Finding the strain along [001] under uniaxial stress that gives SiGe (zinc blende) a chosen volume per atom

Using LDA in the unnamed plane-wave code, I searched for the strain along [001] under uniaxial stress at which SiGe (zinc blende) has a volume per atom of 20.871 Å³, with a tolerance of 0.020 Å³. Only a fixed set of settings was available for the calculations, namely 0, +1.2, +2.4 and +3.6 %, so the answer has to be one of these.

The first run, at 0 %, gives 20.767 Å³. It is known that stretching a crystal usually gives it more volume. As the result up to this point was too low, this pointed towards +2.4 %, which gave 20.999 Å³.

The last two runs, joined by a straight line, point to about +1.1 %. At +1.2 %, the closest setting to that, the value is 20.880 Å³. With 20.880 Å³ at +1.2 %, the target is met, and three runs were needed altogether.

The runs are set out below in the order they were done.

```
strain (%)  volume per atom (Å³)
0                         20.767
2.4                       20.999
1.2                       20.880
```